### SiGe (zinc blende): steering its ionisation energy with the thickness of a hydrogen-capped film with (110) faces

The task is to find the thickness of a hydrogen-capped film with (110) faces at which SiGe (zinc blende) has an ionisation energy of 4.616 eV, within 0.020 eV. Calculations with PBE, run in VASP 6.6.1, provide the answer. The available runs cover 3.9, 5.9, 7.8 and 9.8 Å and nothing in between.

The search opens at 9.8 Å, where the result is 4.542 eV. The search began at one boundary of the settings, where the value proved too low. Moving to the only side left, it tries 5.9 Å and finds 4.741 eV. The target lies between the results at 5.9 Å and 9.8 Å, so the next run goes to 7.8 Å, between the two. It gives 4.610 eV. This lies close enough to the target to end the search.